Goal: the pressure at which the maximum atomic spin moment of VFeNiSi (I-4m2) reaches 1.03 μB, within 0.01 μB. Calculations use PBE in GPAW. Calculations can be done for 0, 4, 8, 12 and 16 GPa and for no other settings.

The first run is at 0 GPa. It gives 1.17 μB.

Run one was at an extreme setting. The value was above the target. Only one direction is left to search. 8 GPa was tried next. Result: 1.04 μB. This lies within the tolerance. The search ends.